**Picking one of the crystals with the cubic perovskite structure by its longitudinal speed of sound**

Task: which of 12 crystals with the cubic perovskite structure has a longitudinal speed of sound of 7.4 km/s, within 0.2 km/s? We calculate the longitudinal speed of sound with r2SCAN in VASP 6.6.1, one candidate at a time. For each candidate, the mean nearest-neighbour distance is known from earlier work. Here are the values.

```
candidate  mean nearest-neighbour distance (Å)
SrPbO3                                  2.2943
CaTlF3                                  2.4102
SrZrO3                                  2.2470
CsPbCl3                                 3.0591
GeSiO3                                  1.9372
BaMoO3                                  2.1872
GaBiO3                                  2.0904
SrHfO3                                  2.2227
CaWO3                                   2.1385
ScInO3                                  2.1776
AlInO3                                  1.9851
SrTiO3                                  2.1187
```

Among crystals with the cubic perovskite structure, the longitudinal speed of sound is mostly lower where the mean nearest-neighbour distance is larger. This is known from earlier results. We choose candidates with it in mind.

Candidate 1 is SrPbO3. We get a longitudinal speed of sound of 5.4 km/s. The value is below the target. So the next crystal should have a smaller mean nearest-neighbour distance. GeSiO3 has 1.9372 Å, and it gives 9.0 km/s. A straight line through the last two results puts the target at a mean nearest-neighbour distance of about 2.0959 Å. Of the crystals left, GaBiO3 comes nearest, with 2.0904 Å. It gives 6.1 km/s. A straight line through the last two results reaches the target at a mean nearest-neighbour distance of about 2.0217 Å. The nearest remaining candidate is AlInO3, with 1.9851 Å. We get 7.4 km/s. The search ends here, after four runs. This is the crystal we looked for.